**Selecting from crystals that contain barium by elastic constant C11**

Among 17 crystals that contain barium, one with an elastic constant C11 within 10 GPa of 259 GPa is sought. Calculations with MACE-MPA-0 in MACE 0.3.16 are run for one candidate at a time.

Listed below is the formation energy of the candidates, as found in earlier calculations.

| candidate | formation energy (eV/atom) |
|---|---|
| Ba4BiPO (I4mm) | -1.4588 |
| Ba2GePbO6 (P4/mmm) | -2.0085 |
| Ba3ZnO (Pm-3m) | -1.0511 |
| CsBa2AsCl2 (P-6m2) | -1.7607 |
| BaCaC2O6 (R-3m) | -2.4290 |
| Ba3ZrSn2O9 (P-3m1) | -2.6939 |
| BaSrHfSnO6 (P4/mmm) | -2.9323 |
| Ba3Hf2PbO9 (P4/mmm) | -2.9581 |
| Ba3GaO5 (I4/mcm) | -2.4105 |
| Ba2TiTaO6 (Fm-3m) | -3.1652 |
| Ba2CaHf3O9 (P4/mmm) | -3.4859 |
| Ba3Ta2SnO9 (P-3m1) | -2.8454 |
| Ba3Te2Se (P-6m2) | -1.8337 |
| Ba3ZnP2O (P4/mmm) | -1.2751 |
| Ba3GeSe4 (Pm-3m) | -1.4638 |
| Ba3C (P6_3/mcm) | 0.3560 |
| Ba4Se3O (Pm-3m) | -2.0012 |

For crystals that contain barium, earlier results suggest that the elastic constant C11 is mostly lower where the formation energy is higher. Candidates are chosen with this in mind. Starting with BaCaC2O6, the calculation gives 122 GPa. The result falls short of the target. Moving to a lower formation energy, the next candidate is Ba2CaHf3O9 (-3.4859 eV/atom), which gives 313 GPa. Following a straight line through the previous two results, a formation energy of about -3.1871 eV/atom should hit the target. The candidate nearest to that is Ba2TiTaO6 (-3.1652 eV/atom), giving 261 GPa. With this result, the search has found its crystal.